My aim is a crystal among 13 crystals that contain gallium with a Debye temperature of 304.62 K, give or take 10.00 K. I run SevenNet-0+D3(BJ) calculations in SevenNet for one candidate after another. Here is the mean atomic mass of every candidate, known in advance.

```
candidate,structure,mean atomic mass (u)
AlGaIn2O6,R3,42.2
AlGaInN3,Cc,42.3
ScGa2InO6,R3,39.5
Al3Ga4As7,P1,63.2
AlGaS3,Cm,38.6
ScGaIn2O6,R-3,44.0
AlGaIn2S6,P-6m2,51.9
AlGaSbN3,Cc,43.4
AlGaCu2O4,P-3m1,36.0
Sc2AlGaO6,Cm,28.3
Al2Ga3InN6,P31m,38.5
TaGaO4,C2/m,52.4
AlGa2InSbAs3,R3m,78.5
```

For crystals that contain gallium, the Debye temperature is mostly lower where the mean atomic mass is higher, according to earlier results. This guided my choice. I started with AlGaInN3. Its Debye temperature comes out as 549.11 K. The value is above the target. I therefore chose Al3Ga4As7, with its higher mean atomic mass of 63.2 u, and got 299.00 K. I therefore ended the search here, since this is the crystal I set out to find.